Calculations with PBE+D3(BJ) in SIESTA 5.4.2 serve to find the pressure at which the density of BaSn2PbO6 (Pmm2) equals 8.539 g/cm³ within 0.040 g/cm³. Calculations are available only at 0, 4, 8 and 16 GPa.

The first run, at 0 GPa, gives 7.761 g/cm³. The result is too low, and because pressure raises the density, the search moves to 8 GPa, where the value is 8.197 g/cm³. A straight line through the last two runs reaches the target at about 14.3 GPa. The nearest available setting, 16 GPa, gives 8.558 g/cm³. The result meets the target of 8.539 g/cm³ within the tolerance, so the search stops here.